**Screening crystals of space group C2/m that contain selenium for a chosen volume per atom**

Which of 12 crystals of space group C2/m that contain selenium has a volume per atom of 21.34 Å³, within 0.40 Å³? We calculate the volume per atom one candidate at a time with PBE+D3(BJ) in GPAW. Known values of the mean atomic mass for the candidates:

```
candidate	mean atomic mass (u)
HfSeS	96.5
Ta2PdSe2S4	83.8
Ga3Te2Se	90.6
ZrHf2Se6	102.4
GeSn3Se8	88.4
Bi2Sb4Te7Se2	130.4
As2Te2Se	96.8
Pt2Se3S	109.9
Bi4Se3S3	116.9
ZrHf2Te2Se4	113.3
As2Se3	77.4
Bi2Sb2Te3Se3	128.1
```

Earlier results show a trend for crystals of space group C2/m that contain selenium. A higher mean atomic mass usually comes with a larger volume per atom. We choose candidates with this in mind.

The search begins with Bi2Sb2Te3Se3. The result is 29.69 Å³. The value is above the target. We move to a lower mean atomic mass and try Ta2PdSe2S4 (83.8 u), which gives 19.51 Å³. A line through the last two points suggests a mean atomic mass of roughly 91.8 u. Among those left, Ga3Te2Se is closest at 90.6 u and gives 28.14 Å³. A straight line through the last two results puts the target at a mean atomic mass of about 85.2 u. Of the remaining crystals, GeSn3Se8 comes nearest (88.4 u). It gives 24.68 Å³. Across four runs, the search did not reach its goal. The data and the guiding rule place the wanted mean atomic mass between 83.8 u and 88.4 u. There is no untried candidate in that interval. The nearest value was 19.51 Å³, for Ta2PdSe2S4.